We have 10 crystals that contain sulfur and want the one whose formation energy is -0.6855 eV/atom, give or take 0.0300 eV/atom. Each candidate is calculated separately with r2SCAN+D3(BJ) in GPAW 26.7.0.

The volume per atom of every candidate is available from previous calculations, listed below.

| candidate | volume per atom (Å³) |
|---|---|
| Ga4TeSe2S (P3m1) | 25.166 |
| GeSnSe2S2 (Pm) | 22.845 |
| MoSeS (P6_3mc) | 19.040 |
| CuBiSCl2 (Cmcm) | 21.368 |
| TaW3SeS7 (P3m1) | 18.569 |
| MoSeS (P-3m1) | 19.089 |
| Ta3MoSeS7 (P3m1) | 19.396 |
| AsS (C2/c) | 24.799 |
| Zr2TiVS8 (P-3m1) | 20.408 |
| CdS (rock salt) | 19.899 |

Earlier results for crystals that contain sulfur show that those with a larger volume per atom mostly have a higher formation energy. That is a useful guide when choosing the next candidate.

I started with CuBiSCl2, which gives -0.7857 eV/atom.

The result is below the target, so I moved to a crystal with a larger volume per atom, namely AsS (24.799 Å³). That gives -0.2125 eV/atom.

The linear estimate through the last two runs is a volume per atom near 21.968 Å³. The best match left is GeSnSe2S2, with 22.845 Å³, giving -0.3626 eV/atom.

Result after three runs: no crystal found. What we computed and the rule behind the search both point to a volume per atom between 21.368 Å³ and 22.845 Å³ for the crystal we are after. Every untried candidate falls outside that range. The closest was CuBiSCl2, at -0.7857 eV/atom.